### Matching a wanted ionisation energy among films with (110) faces

The task is to find, among 10 films with (110) faces, one with an ionisation energy of 4.30 eV within 0.10 eV. The ionisation energy is calculated with revPBE in SIESTA, candidate by candidate. The crystal structures were relaxed beforehand with PBEsol.

The table lists the band gap of each candidate as obtained in earlier calculations.

\begin{tabular}{lrrr}
\hline
candidate & crystal structure & film & band gap (eV) \\
\hline
HfSiO4(110) & I4\_1/amd & 9.3 Å & 4.608 \\
ScInN2(110) & P4/mmm & 9.1 Å & 0.216 \\
ScN(110) & rock salt & 6.3 Å & 0.929 \\
GaP(110) & zinc blende & 3.8 Å & 1.923 \\
BN(110) & – & 8 Å, B at the surface & 2.477 \\
Lu2Si2O7(110) & C2/m & 15.8 Å & 4.416 \\
CdGeP2(110) & I-42d & 6.1 Å & 0.598 \\
InSb(110) & zinc blende & 9.2 Å & 0.901 \\
Sc4InN5(110) & C2/m & 12.1 Å & 0.974 \\
InAs(110) & zinc blende & 4.3 Å & 1.691 \\
\hline
\end{tabular}

Earlier results show that for films with (110) faces the band gap and the ionisation energy mostly rise together: a larger band gap, a higher ionisation energy. The choice follows this rule. The first candidate is BN(110), with an ionisation energy of 6.45 eV. This is too high, so next is a crystal with a smaller band gap: ScInN2(110), with 0.216 eV. It gives 3.56 eV. The last two results, joined by a straight line, point to a band gap near 0.795 eV. Among those left, InSb(110) at 0.901 eV is closest, and it gives 4.37 eV. With the target, 4.30 eV, met, this is the crystal sought. The search ends after three runs.